Question: which biaxial strain in the (0001) plane gives GaBO3 (R-3c) a volume per atom of 8.455 Å³, within 0.030 Å³? It is answered by runs with PET-MAD-S 1.6 in UPET 0.3.1. Results can be obtained for -2.4, -1.2, 0, +1.2 and +2.4 %, and for no other settings.

A first calculation at 0 % yields 8.590 Å³.

Next step: -1.2 %, chosen because the value is too high and stretching a crystal usually gives it more volume. This run gives 8.458 Å³. That result is close enough to the target of 8.455 Å³, and the search stops after two runs.